The question is which of 11 crystals that contain cadmium has a maximum zone-centre phonon frequency without LO shift within 10 cm⁻¹ of 290 cm⁻¹. Calculations with PET-OMAD-S in UPET are made for one candidate after another. The mean atomic mass of each candidate is already known and listed below.

| candidate | mean atomic mass (u) |
|---|---|
| YCd4SbO4 (P4/mmm) | 72.43 |
| Cd2Hg2Te3Se (R3m) | 135.97 |
| KCdBi (P4/nmm) | 120.16 |
| Be5CdSe6 (P3m1) | 52.61 |
| CaLi10Cd (P6/mmm) | 18.49 |
| Cd3HgTe2Se2 (Pm) | 118.87 |
| Cd2SnPb2S5 (R3m) | 91.82 |
| CdZnS2 (P3m1) | 60.48 |
| Cd2HgS3 (Imm2) | 86.93 |
| CdHgSeS (R3m) | 106.01 |
| Mg3Cd3Se5S (P3m1) | 69.76 |

The choice of candidates rests on earlier results for crystals that contain cadmium. In these, the maximum zone-centre phonon frequency without LO shift is mostly lower where the mean atomic mass is higher.

The search starts with Cd2SnPb2S5, which gives 238 cm⁻¹. A result that is too low calls for a lower mean atomic mass. The candidate YCd4SbO4 has 72.43 u. It yields 454 cm⁻¹. Line through the last two results: mean atomic mass ≈ 87.15 u. Nearest candidate left is Cd2HgS3 at 86.93 u. It gives 288 cm⁻¹. This value is within the tolerance. The search thus ends after three runs with this crystal.